The question addressed here is the share of Mo replaced by Ta needed for the density of W3Mo3B2P2 (Amm2) to reach 12.303 g/cm³ within 0.200 g/cm³. It is answered by PBE calculations run in CP2K 2026.2. Calculations are available only at 0, 33.3, 66.7 and 100 %.

A first calculation at 66.7 % yields 13.579 g/cm³. The value exceeds the target, but one run alone does not reveal the direction to go. A second run at 33.3 % gives 12.615 g/cm³. The last step went in the right direction but not far enough, so the next run is made further on, at 0 %. It gives 11.855 g/cm³. The search ends without a suitable setting. The target 12.303 g/cm³ lies between the results for the neighbouring settings 0 % and 33.3 %, but neither falls within the tolerance. The closest is 33.3 %, with 12.615 g/cm³, and a straight line between the two results reaches the target at about 20 %.